# BN (single layer): finding the share of B replaced by Al that gives the wanted band gap

I looked for the share of B replaced by Al that gives BN (single layer) a band gap of 4.298 eV, allowing 0.100 eV either way. The calculations use HSEsol in VASP 6.6.1. The crystal structures were relaxed beforehand with PBE, not with the method used here. The available runs cover 0, 25, 50, 75 and 100 % and nothing in between.

Starting at 75 %, I obtain 4.092 eV.

That is too low, and one run does not tell me which way to go, so I try 50 % next. It gives 4.606 eV. No available setting hits the target of 4.298 eV within the tolerance. It lies between the results of 50 % and 75 %, which are next to each other. Of these two, 75 % comes closest, giving 4.092 eV. By a straight line between them, the target would be reached at about 65 %.